Exercise: which of 13 crystals of space group Cmcm has a band gap of 3.828 eV, within 0.200 eV? The band gap is calculated with PBE in CP2K, one candidate at a time. The crystal structures were relaxed beforehand with PBEsol. We start from the mean atomic mass, which is known for all candidates:

| candidate | mean atomic mass (u) |
|---|---|
| SrNbO3 | 45.7 |
| RbBF4 | 28.7 |
| NaH2ClO | 15.3 |
| LiH2ClO | 12.1 |
| ZrCu | 77.4 |
| MgCrO4 | 23.4 |
| LiTaO3 | 47.2 |
| CsY2CuS4 | 62.8 |
| CuAgS | 67.8 |
| KH2ClO | 18.5 |
| RbY2CuS4 | 56.9 |
| FeB | 33.3 |
| YMgRu | 71.4 |

To choose, we look at earlier results for crystals of space group Cmcm. There, a smaller band gap mostly goes with a higher mean atomic mass. Start with LiH2ClO. Its band gap is 5.660 eV. The result lies above the target. So we turn to RbBF4, which has a higher mean atomic mass of 28.7 u. Its value is 7.594 eV. The value for RbBF4 went away from the target. The mean atomic mass is clearly not the only factor. The search continues. We are too high. A crystal with a higher mean atomic mass should help. CsY2CuS4 has 62.8 u and gives 0.955 eV. By a linear estimate, the target needs a mean atomic mass of about 48.0 u. The nearest crystal left is LiTaO3, with 47.2 u. Its value is 3.741 eV. This is the crystal sought. We found it after four runs.